I want to find the biaxial strain in the (0001) plane at which LuYAl2O6 (P-3m1) has a band gap of 4.67 eV, to within 0.02 eV. The runs use r2SCAN in VASP 6.6.1. The structures used here come from earlier relaxations with PBEsol. For reference, the settings that can be run are -3.6, -2.4, -1.2 and 0 %. Values in between cannot be computed directly.

At −3.6 % the result is 4.77 eV. The starting point was the extreme setting, and the value it produced was too high. Because no setting lies further out, the remaining candidates are all on one side. Running −1.2 % gives 4.55 eV. Linearly, the last two runs point to about −2.5 %. The run at −2.4 %, as close as the settings allow, gives 4.66 eV. With this result inside the tolerance, the search is complete after three runs.